Screening of crystals of 5 elements for effective electron mass

Calculations with PBE in CP2K, made for one candidate at a time, are used to identify which of 12 crystals of 5 elements has an effective electron mass of 0.869 mₑ, within 0.030 mₑ. Earlier calculations give the band gap of each candidate, as listed below.

| candidate | structure | band gap (eV) |
|---|---|---|
| Hf2Si4GeSnO16 | P-4m2 | 1.3 |
| CdSiGeSnO7 | P1 | 1.9 |
| ScZnCdCuS4 | I-4 | 1.4 |
| Cs4CaSn2PbBr12 | I4/mmm | 1.3 |
| Al2GaIn3As3P3 | Cm | 0.7 |
| ScAlGaInSe6 | Cm | 0.6 |
| NaLiSc4Au2O8 | P-1 | 2.5 |
| ZrZn2Cu4GeS8 | Amm2 | 0.4 |
| Ba4ZrHfSn2O12 | I4/mmm | 1.9 |
| Zr2HfSi2PbO12 | C2 | 2.2 |
| KYTaBiO6 | P4mm | 1.8 |
| Si3GeP4SeO | P1 | 0.9 |

For crystals of 5 elements, earlier results indicate that the effective electron mass is mostly larger where the band gap is larger. This trend guides the choice.

1. Calculation begins with ScAlGaInSe6, which gives 0.137 mₑ.
2. The value is below the target. Moving to a larger band gap, the search turns to ScZnCdCuS4 (1.4 eV), which gives 0.331 mₑ.
3. Too low a result leads to CdSiGeSnO7, a candidate with a larger band gap (1.9 eV). The calculation gives 0.283 mₑ.
4. Against expectation from the band gap, the value for CdSiGeSnO7 lies further from the target. Other factors evidently play a part, and the search continues. Because the last result is too low, NaLiSc4Au2O8 is chosen next for its larger band gap, 2.5 eV. It yields 0.850 mₑ.

The result matches the target of 0.869 mₑ within the tolerance, so this is the crystal that was looked for.